Using the unnamed code with PBE, candidates among 10 crystals that contain niobium are calculated one by one until one has a formation energy of −0.4963 eV/atom, within 0.1000 eV/atom. For each candidate the table gives the mean atomic mass, which is known beforehand.

\begin{tabular}{lrr}
\hline
candidate & structure & mean atomic mass (u) \\
\hline
HfTa2Nb2Si5 & R3m & 86.66 \\
TaNb3Sb4 & Pmm2 & 118.34 \\
Sr3LiNbO6 & R-3c & 41.70 \\
Ta2NbO6 & P-3m1 & 61.20 \\
TiNbInC & P6\_3mc & 66.90 \\
TiNb3O8 & Cmmm & 37.88 \\
NaLiTaNbS6 & R3 & 49.61 \\
Lu4NbInO10 & Cc & 66.72 \\
NbBiO4 & Pnna & 60.98 \\
Nb3Al8 & C2/m & 44.96 \\
\hline
\end{tabular}

Guide for the choice: in earlier results for crystals that contain niobium, mean atomic mass and formation energy mostly rise together.

Beginning with Ta2NbO6 gives −2.2997 eV/atom. To bring the value up, HfTa2Nb2Si5 is chosen (mean atomic mass 86.66 u, higher). Result: −0.2246 eV/atom. To bring the value down, TiNbInC is chosen (mean atomic mass 66.90 u, lower). Result: −0.6223 eV/atom. Stopping here. Between 66.90 u and 86.66 u is where the mean atomic mass of the wanted crystal should be, judging by the results and the search rule, yet every remaining candidate falls outside that range. TiNbInC came closest, with −0.6223 eV/atom. The target was −0.4963 eV/atom.